ScInN2 (C2/m): biaxial strain in the (001) plane required for a given strain normal to the plane

Question: at which biaxial strain in the (001) plane does the strain normal to the plane of ScInN2 (C2/m) reach -0.396 %, within 0.080 %? Answered by calculations with PBEsol in VASP 6.6.1. Runs can be made only at -1, -0.5, +0.5 and +1 %.

The first run is at +1 % and gives -0.766 %. Result so far: too low. Known relation: a crystal that is stretched in a plane usually gets thinner across it. Next setting accordingly: -0.5 %. Value: 0.398 %. Estimate (straight line, last two runs): +0.52 %. Available setting closest to it: +0.5 %, with -0.388 %. The result lies within the tolerance around the target -0.396 %. The search stops after three runs.

All runs described above are listed below in the order in which they were made.

| strain (%) | normal strain (%) |
|---|---|
| 1 | -0.766 |
| -0.5 | 0.398 |
| 0.5 | -0.388 |